**Targeting a given elastic constant C11 within crystals that contain phosphorus**

Among 10 crystals that contain phosphorus, we seek one whose elastic constant C11 is 67 GPa within 10 GPa, calculating candidates one by one with PET-OMat-S in UPET 0.3.1. Earlier calculations provide the mean nearest-neighbour distance of all candidates, as summarized below.

```
candidate,mean nearest-neighbour distance (Å)
Ba3CaP2O (P4/mmm),2.7365
ZnCo6P4 (P-6m2),2.2670
AlGa2In3P6 (P3m1),2.4438
Al5As3P2 (I-4m2),2.4306
Cr2W2P3N (P3m1),2.3093
InBPN (P3m1),1.8261
GaIn5As3P3 (P3m1),2.5780
Ta2CrMoP4 (P3m1),2.4480
GaBPN (P3m1),1.7879
Zn3Cu3P4 (P-43m),2.3752
```

Among crystals that contain phosphorus, a larger mean nearest-neighbour distance mostly goes with a lower elastic constant C11, according to earlier results. The search uses this trend to pick the next candidate.

1. The search opens with ZnCo6P4, at 332 GPa.
2. The next candidate, Ba3CaP2O, has a larger mean nearest-neighbour distance of 2.7365 Å, chosen because the last result was too high. Its result is 44 GPa.
3. With the result below the target, the search moves to a smaller mean nearest-neighbour distance and takes GaIn5As3P3 (2.5780 Å), which gives 94 GPa.

After three runs, the search stops short of its aim. The accumulated results and the guiding rule place the mean nearest-neighbour distance of the wanted crystal between 2.5780 Å and 2.7365 Å. None of the remaining candidates lies in that interval, and the nearest value obtained was 44 GPa, for Ba3CaP2O.